Among 11 crystals of space group Pm-3m, one with a density of 4.5 g/cm³, within 0.3 g/cm³, is sought. Candidates are calculated one at a time with WC in SIESTA. The mean atomic mass of each candidate is already known:

```
candidate,mean atomic mass (u)
NbMo3N4,54.60
YGa6,72.46
As,74.92
Li8SeS3,19.22
Sr3CaO4,45.87
MgSn3Se4,87.04
Sr3PbO,97.21
KNa3Cl4,31.23
Sr3SbN,79.73
Mg3CdO4,31.17
Co3SnC,61.50
```

For crystals of space group Pm-3m, earlier results link a higher mean atomic mass mostly to a higher density. The search uses this to choose candidates.

First candidate: NbMo3N4, giving 8.9 g/cm³. Too high. Next is Li8SeS3, whose mean atomic mass is lower at 19.22 u, giving 2.0 g/cm³. A linear estimate from the last two results places the target near a mean atomic mass of 32.04 u. The closest remaining candidate is KNa3Cl4, at 31.23 u, giving 2.1 g/cm³. Since the value is too low, the search moves to a higher mean atomic mass: Sr3CaO4 (45.87 u), giving 4.7 g/cm³. With the result inside the tolerance of the target, this crystal is the one sought. The search took four runs.